# Screening crystals of space group P1 for a target band gap

In this exercise we look among 10 crystals of space group P1 for one with a band gap of 1.64 eV, within 0.07 eV. The band gap is calculated for one candidate at a time with LDA in VASP. To guide the choice, the table below lists the mean atomic mass of each candidate, which is already known.

```
candidate	mean atomic mass (u)
Mg3ZnTeSe3	62.85
Si3GeSe4S4	50.08
ZrHfW2O10	56.96
Li4SiGe3O10	24.10
SrCa3Zn2W2O12	44.91
Sr3CaZn2W2O12	49.67
Sc2CdS4	47.22
Si3Ge9N16	34.36
Mg4SiGe3N8	28.45
Zr3HfTe2S2O4	69.62
```

Since earlier results for crystals of space group P1 show that those with a higher mean atomic mass mostly have a smaller band gap, we let the mean atomic mass guide our choice. As a first candidate we take Si3Ge9N16, which gives 3.12 eV. Since we are above the target, the next candidate should have a higher mean atomic mass. We choose ZrHfW2O10, whose mean atomic mass is 56.96 u, and get 2.08 eV. A straight line through the last two results puts the target at a mean atomic mass of about 66.52 u. Of the candidates left, Zr3HfTe2S2O4 is closest, at 69.62 u. It gives 1.38 eV. From the last two results, a linear estimate gives a mean atomic mass of roughly 64.92 u. Among the candidates left, Mg3ZnTeSe3 is nearest with 62.85 u. The result is 1.68 eV. The search among the crystals is complete, since this one meets the target of 1.64 eV.